This entry tracks a search for the share of Si replaced by Sn that brings the gap between filled and empty levels of ZnSiO3 (R-3) to 4.50 eV, within 0.04 eV, using AK13 calculations in VASP 6.6.1. The geometries used here come from an earlier relaxation with HSE06, not with the method that produced the tabulated values. Bear in mind that we can only look at 0, 7.14, 12.5 and 25 %, since those are the settings for which runs can be done here.

Starting from 7.14 %, the first result is 4.68 eV. That is too high, and one run alone does not show which way to move, so a second run was made at 0 %. It gives 5.06 eV. From the last two runs, a linear estimate places the target at about 10.5 %. At 12.5 %, the closest available setting, the result is 4.47 eV. This is within the tolerance of the target, so the search stops here after three runs.